Which of 10 films that contain strontium has an ionisation energy of 7.9 eV, within 0.1 eV? Candidates are calculated one after another with HSE06@PBE in GPAW 26.7.0. All structures had been relaxed with PBEsol before the values were calculated. Earlier calculations give the following values of band gap for the candidates.

| candidate | crystal structure | film | band gap (eV) |
|---|---|---|---|
| SrMoSnO6(11-20) | P312 | 10.7 Å | 3.49 |
| Sr2MgB2S6(100) | C2/m | 4.8 Å | 3.02 |
| Sr2MgH5I(10-10) | – | 9 Å, I at the surface | 3.02 |
| SrBrF(100) | P4/nmm | 4.2 Å | 5.93 |
| SrS(110) | – | 8 Å, Sr at the surface | 3.21 |
| BaSrI2F2(010) | P2_1/m | 9.1 Å | 5.17 |
| SrSO3(010) | P2_1/m | 10.5 Å | 5.45 |
| SrZnO2(001) | Pnma | 16.9 Å | 3.69 |
| Sr2MgH5Cl(10-10) | – | 9 Å, Cl at the surface | 3.32 |
| SrCdF4(11-20) | R-3m | 7.9 Å | 6.13 |

Among films that contain strontium, a larger band gap has mostly been found together with a higher ionisation energy in earlier calculations, and the search is guided accordingly.

The search starts with SrZnO2(001), for which 6.7 eV is obtained. Since the value is too low, BaSrI2F2(010) is calculated next for its larger band gap of 5.17 eV. The result is 6.6 eV. The value for BaSrI2F2(010) departs from the target despite the rule of thumb, indicating that the band gap is not decisive by itself. The search proceeds. Since the value is too low, SrCdF4(11-20) is calculated next for its larger band gap of 6.13 eV. The result is 8.4 eV. A straight line through the last two results puts the target at a band gap of about 5.86 eV. SrBrF(100) comes nearest among those left (5.93 eV) and gives 7.9 eV. The crystal sought is thus identified after four runs.